Here the aim was a net spin moment per atom of 1.4 μB, within 0.1 μB, among 9 crystals that contain cobalt. Each candidate was calculated in turn at the rVV10 level in VASP 6.6.1. The crystal structures used here had previously been relaxed with PBE.

The density of states near the Fermi level of each candidate, known from earlier calculations, is listed in the following table.

| candidate | DOS within 0.2 eV of the Fermi level (states/eV per atom) |
|---|---|
| CoPt (P4/mmm) | 1.1 |
| Sr2Co2O5 (P4/mmm) | 0.6 |
| FeCoNiPt (Pmmm) | 0.7 |
| Co3Ni2Pd2 (R3m) | 1.3 |
| Sr2CoWS6 (Fm-3m) | 0.4 |
| Fe4Co3Ni (I4/mmm) | 1.1 |
| CoNiSn2 (Pmm2) | 0.6 |
| Mn3Co3Pt2 (P4mm) | 1.2 |
| Hf3Co3Si2Ge (P-62m) | 0.6 |

Among crystals that contain cobalt, a higher density of states near the Fermi level has mostly gone with a larger net spin moment per atom in earlier results. The search was guided by this relation.

1. We began with Fe4Co3Ni, whose net spin moment per atom comes out as 2.1 μB.
2. With the value above the target, we turned to FeCoNiPt, whose density of states near the Fermi level is lower at 0.7 states/eV per atom, giving 1.4 μB.

Since its value matches the target of 1.4 μB within the tolerance, this crystal is the one that was looked for.